Finding the biaxial strain in the (0001) plane that gives Ru (hcp) a chosen volume per atom

The biaxial strain in the (0001) plane is varied until the volume per atom of Ru (hcp), calculated with PBEsol in Quantum ESPRESSO, lies within 0.03 Å³ of 13.51 Å³. The choice is limited to 0, +1, +2 and +3 %, since runs are possible only there.

The first result, at 0 %, is 13.33 Å³. The value so far is too low. Since stretching a crystal usually gives it more volume, the next setting is +2 %, which gives 13.71 Å³. The last two runs, joined by a straight line, point to about +0.9 %. At +1 %, the nearest available setting, the value is 13.52 Å³. This meets the target of 13.51 Å³ within the tolerance after three runs.